This search looks for the pressure at which the heat capacity at 300 K of CaO (rock salt) comes to 20.97 J/(K·mol of atoms), within 0.07 J/(K·mol of atoms). Each run uses PBEsol in VASP. Only the values 0, 4, 8, 12 and 16 GPa can be sampled in the calculations.

We start at 0 GPa. The result is 21.44 J/(K·mol of atoms). Run one used the outermost setting, and the value came out too high. The remaining settings are all on one side. The search moved to 8 GPa. This run gave 20.64 J/(K·mol of atoms).

The last two runs, joined by a straight line, point to about 4.7 GPa. At 4 GPa, the nearest available setting, the result is 21.01 J/(K·mol of atoms). This value is close enough to the target. The search is complete after three runs.